This page records a search for the biaxial strain in the (001) plane that brings the in-plane stress of Si2GeC (P-4m2) to 1.6 GPa (tolerance 0.3 GPa), using PBE in GPAW. Runs are possible at -2, -1, +1 and +2 % and at no other settings.

The first run, at −2 %, gives −3.8 GPa. The result so far is too low. Since more stretching needs more tensile stress, I moved to −1 %, which gives −2.2 GPa. The linear estimate from the last two points is about +1.4 %. I ran the closest available setting, +1 %, and got 1.5 GPa. This lies within the tolerance, which ends the search after three runs.